At which biaxial strain in the (0001) plane does the mean nearest-neighbour distance of BaAlGeH (P3m1) come to 2.169 Å, within 0.002 Å? Calculations with r2SCAN, run in VASP, are used to settle this. Calculations are limited to a fixed set of settings, namely -2, -1, 0, +1 and +2 %.

The initial run is made at 0 % and returns 2.148 Å.

The latest result is too low. The next setting is taken from the side indicated by the fact that stretching a crystal usually moves its atoms apart, so the search proceeds to +2 %, where the value is 2.169 Å. The result is within the tolerance, so the workflow accepts it and stops the search.